The question here is the biaxial strain in the (0001) plane at which the density of InN (wurtzite) comes to 6.56 g/cm³, within 0.02 g/cm³. It is answered by calculations with PBE+D3 in SIESTA. Calculations can be done at 0, +1, +2 and +3 % and at no other setting.

The first value, obtained at 0 %, is 6.61 g/cm³.
It is known that stretching a crystal usually lowers its density. With the current value too high, the search continues at +2 %, which yields 6.46 g/cm³.
By a linear estimate from the last two runs, the target lies at about +0.7 %. The next run is at +1 %, the nearest available setting, and gives 6.53 g/cm³.
Since 0 % and +1 % are neighbours and their results bracket 6.56 g/cm³ without either falling within the tolerance, the search stops here. Of the two, +1 % is closer, at 6.53 g/cm³, and a straight line between them meets the target at about +0.6 %.